**Screening crystals that contain sulfur for a target effective hole mass**

To find which of 12 crystals that contain sulfur has an effective hole mass of 0.534 mₑ within 0.030 mₑ, candidates are calculated one at a time with PBEsol in GPAW with local orbitals. Before these calculations, the structures were relaxed with a different method, r2SCAN.

Earlier calculations provide the minimum direct gap for all candidates, shown in the table.

```
candidate	minimum direct gap (eV)
Hf2Pt2SeS7 (Cm)	0.83
Zn2Cd2Se3S (Pm)	0.81
Be2SeS (I-42d)	4.39
NaInS2 (I-42d)	1.95
ZrGeSn2Se4S4 (C2)	1.24
ZnHgS2 (Cm)	0.41
Mg2Cd2Te2SeS (Pmm2)	1.02
Zn2Pb2Se3S (Pm)	0.99
SiGeSn2Se4S4 (C2)	1.83
MgZnHgS3 (P3m1)	0.75
TiGeSn2Se4S4 (C2)	0.95
InAsS4 (I-4)	2.23
```

Among crystals that contain sulfur, a larger minimum direct gap has mostly gone with a larger effective hole mass in earlier results, and the search uses this as a guide.

1. The calculation for MgZnHgS3, the first candidate, gives 0.335 mₑ.
2. Since the value is too low, the search turns to a larger minimum direct gap, choosing ZrGeSn2Se4S4 (1.24 eV). It gives 1.315 mₑ.
3. Joining the last two results with a straight line points to a minimum direct gap of roughly 0.85 eV. Of those left, Hf2Pt2SeS7, at 0.83 eV, is nearest. It gives 0.549 mₑ.

Since the value is within the tolerance, this crystal is the answer, and no further crystals need to be checked.